The task is to find which of 12 crystals that contain zirconium has a formation energy of -0.760 eV/atom, within 0.080 eV/atom. The formation energy is calculated one candidate at a time with PBEsol in VASP.

What we did know from the start is the mean atomic mass of each crystal:

\begin{tabular}{lr}
\hline
candidate & mean atomic mass (u) \\
\hline
Zr4AuP (P4/mcc) & 98.81 \\
ZrGe2SnO6 (P4/mmm) & 45.12 \\
ZrTaCN (R-3m) & 74.55 \\
Zr2HfSiC4 (P3m1) & 54.63 \\
ZrCu (P4/nmm) & 77.39 \\
Zr3AlMo2N6 (P3m1) & 48.05 \\
ZrHf3Ni4Sn4 (P-43m) & 111.36 \\
Li7ZrO6 (R3) & 16.84 \\
ZrSi (Cmmm) & 59.65 \\
ZrTaN2 (P-6m2) & 75.05 \\
ScZr2N3 (Immm) & 44.90 \\
ZrHfSn2O6 (P4/mmm) & 60.31 \\
\hline
\end{tabular}

The choice is guided by earlier results for crystals that contain zirconium: in those, a higher mean atomic mass mostly came with a higher formation energy. The first candidate is Li7ZrO6, and its formation energy comes out at -2.144 eV/atom. This is less than the target, which points toward a higher mean atomic mass. ZrHfSn2O6, with 60.31 u, gives -2.470 eV/atom. The rule of thumb did not hold for ZrHfSn2O6, whose value moved away from the target. The mean atomic mass is only part of the picture, and the search goes on. Since the value falls short, the next candidate is ZrHf3Ni4Sn4, whose mean atomic mass of 111.36 u is higher. The result is -0.708 eV/atom. That is close enough to -0.760 eV/atom, so the search stops with this crystal.